I wanted to find the strain along [110] under uniaxial stress at which GaInSb2 (P4/mmm) has a Fermi velocity of 8.85 ×10⁵ m/s, give or take 0.02 ×10⁵ m/s, and used r2SCAN in VASP to get there. I can only run the calculations at 0, +1, +2 and +3 %, so the answer has to come from one of those settings.

I started at 0 % and got 8.98 ×10⁵ m/s.
With the first run placed at one end of the range of settings and its result too high, all remaining candidates lie on a single side. Among them, +2 % comes next, and it gives 8.71 ×10⁵ m/s.
A straight line through the last two runs reaches the target at about +1.0 %. The nearest setting I can use is +1 %, which gives 8.85 ×10⁵ m/s.
Since this is within the tolerance, I ended the search here.